Finding the biaxial strain in its plane that gives SnSb2Te2S2 (single layer) a chosen film height

The target is a film height of 10.32 Å for SnSb2Te2S2 (single layer), within 0.03 Å. The setting to vary is the biaxial strain in its plane. Each run uses revPBE in GPAW. We can run the calculation at 0, +1, +2 and +4 %, and at no other setting.

A run at +4 % comes first. It returns 10.03 Å. An extreme setting was tried first. The value there is too low. Only one direction is left open. Setting +2 % is run next. It yields 10.31 Å. This matches the target of 10.32 Å within the tolerance. The search ends after two runs.